Question: which of 10 crystals of space group P-4m2 has a lattice parameter a of 4.07 Å, within 0.05 Å? The lattice parameter a is calculated for one candidate at a time with PBE+D3 in GPAW 26.7.0.

For guidance, the table gives the already known mean atomic mass of every candidate.

```
candidate,mean atomic mass (u)
Zn2TeSe,84
In2AsP,84
GaInP2,62
HgCdTe2,142
GaInSb2,107
GaInAs2,84
SiSnC2,43
Pb2TeSe,155
GaInN2,53
GaIn3P4,67
```

For crystals of space group P-4m2, earlier results link a higher mean atomic mass to a larger lattice parameter a in most cases. The choice of candidates follows that trend.

First up is Zn2TeSe, at 4.16 Å.

The value is above target. A lower mean atomic mass should help, so GaIn3P4 (mean atomic mass 67 u) was run next and gives 4.10 Å.

This is the crystal the search was looking for, so it ends here.